Finding the pressure that gives Ti2Fe4SnC (P4/mmm) a chosen volume per atom

The task is to find the pressure at which Ti2Fe4SnC (P4/mmm) has a volume per atom of 10.913 Å³, within 0.030 Å³. Calculations with PBEsol, run in VASP, provide the answer. The available runs cover 0, 4, 8 and 12 GPa and nothing in between.

The search opens at 0 GPa, where the result is 11.440 Å³. It is known that pressure lowers the volume per atom. With the current value too high, the search moves to 4 GPa and obtains 11.252 Å³. A linear estimate based on the last two runs lands at about 11.2 GPa, so the next run uses 12 GPa, the nearest available setting. It gives 10.916 Å³. The value meets the target of 10.913 Å³ within the tolerance. The search is complete after three runs.

The table below lists every run described above, in the order in which it was made.

| pressure (GPa) | volume per atom (Å³) |
|---|---|
| 0 | 11.440 |
| 4 | 11.252 |
| 12 | 10.916 |